The task is to find, among 10 crystals of three elements, one with a basal-plane lattice thermal conductivity at 300 K within 2.0 W/(m K) of 10.6 W/(m K). Each candidate requires a separate PET-OMat-S calculation in UPET 0.3.1.

Known Debye temperature of the candidates (earlier calculations):

| candidate | structure | elastic Debye temperature (K) |
|---|---|---|
| Ga2InP3 | I-4m2 | 360.94 |
| MgHgTe2 | I-42d | 150.62 |
| ScInN2 | I-42d | 402.18 |
| AlBO3 | R-3c | 983.47 |
| YGaN2 | P-4m2 | 351.36 |
| InCuSe2 | I-42d | 218.90 |
| ZnHgS2 | P6_3mc | 229.57 |
| MgGa2Se4 | I-42m | 235.61 |
| ScAlN2 | P3m1 | 620.19 |
| TiSiO4 | I-4m2 | 743.37 |

Rule from earlier results, limited to crystals of three elements: a higher Debye temperature mostly goes with a higher basal-plane lattice thermal conductivity at 300 K. This rule guides the choice. The first candidate is ScInN2, with a basal-plane lattice thermal conductivity at 300 K of 32.7 W/(m K). Since the value lies above the target, MgHgTe2 is chosen for its lower Debye temperature of 150.62 K. It yields 1.1 W/(m K). A linear estimate gives about 226.25 K for the Debye temperature required. Among the candidates not yet calculated, ZnHgS2 is closest at 229.57 K. Its result is 2.3 W/(m K). The result falls short of the target. The next candidate has a higher Debye temperature: YGaN2 (351.36 K), giving 27.2 W/(m K). A straight line through the last two results puts the target at a Debye temperature of about 270.17 K. Of the crystals left, MgGa2Se4 comes nearest, with 235.61 K, and gives 10.2 W/(m K). This crystal is the one sought, and the search ends after five runs.